Target: a band gap of 1.08 eV for HfPtGe (half-Heusler), give or take 0.01 eV. The setting to find is the strain along [001] under uniaxial stress. Calculations are done with AM05 in VASP. Before these calculations, the structures had been relaxed with PBEsol. The available settings are 0, +0.8, +1.6 and +2.4 %. There are no runs at any other setting.

At +1.6 %, the result is 1.12 eV.
Too high, and one run alone gives no direction. At +0.8 % the result is 1.15 eV.
A linear estimate from the last two runs gives about +2.67 %. The closest available setting is +2.4 %, and it gives 1.09 eV.
That is close enough to 1.08 eV, within the tolerance, so the search ends after three runs.